Suppose we need LiCl (rock salt) with a volume per atom of 17.084 Å³, within 0.010 Å³. Which strain along [001] under uniaxial stress achieves this? Calculations with PET-OMat-S in UPET will tell. Calculations are available only at the following settings: -1.6, -0.8, 0, +0.8 and +1.6 %.

The first run, at +1.6 %, gives 17.118 Å³. Physics tells us that stretching a crystal usually gives it more volume. With the current value too high, the search moves to +0.8 %, which gives 17.061 Å³. Here the search ends without success. The results for +0.8 % and +1.6 %, two neighbouring settings, bracket the target of 17.084 Å³, and neither is close enough. We report +0.8 % as the closest, with 17.061 Å³. A straight line between the two would reach the target at about +1.12 %.